Determination of the pressure that gives CrFe4SiB2 (I4/mcm) the required volume per atom

The question addressed here is which pressure gives CrFe4SiB2 (I4/mcm) a volume per atom of 9.34 Å³, with a tolerance of 0.02 Å³. The answer is obtained from PBEsol calculations in GPAW 26.7.0. The set of admissible settings is restricted to 0, 2.5, 5 and 10 GPa.

At 0 GPa, the starting point, the calculation returns 9.55 Å³. At this stage the result is too high. It is known that pressure lowers the volume per atom. The search therefore moves to 2.5 GPa, where the calculated value is 9.45 Å³. The straight line through the two latest results crosses the target at about 5.2 GPa. Accordingly, the next run is made at 5 GPa, the closest available setting. It gives 9.34 Å³. This value agrees with the target of 9.34 Å³ within the tolerance, so no further run is required.